This page records a search for the share of Te replaced by Se that brings the entropy at 298 K of BeTe (zinc blende) to 26.2 J/(K·mol of atoms) (tolerance 0.2 J/(K·mol of atoms)), using PBEsol as implemented in VASP. Calculations are available only at 0, 25, 50, 75 and 100 %.

A first calculation at 100 % gives a value of 21.6 J/(K·mol of atoms). With the first run at the outermost setting and its value too low, only settings on the opposite side are left to consider. The next run, at 50 %, gives 24.2 J/(K·mol of atoms). A linear estimate from the last two results places the target near 12 %, so the next run is made at 0 %, yielding 26.3 J/(K·mol of atoms). This result is close enough to the target, within the stated tolerance, and the search ends at this point.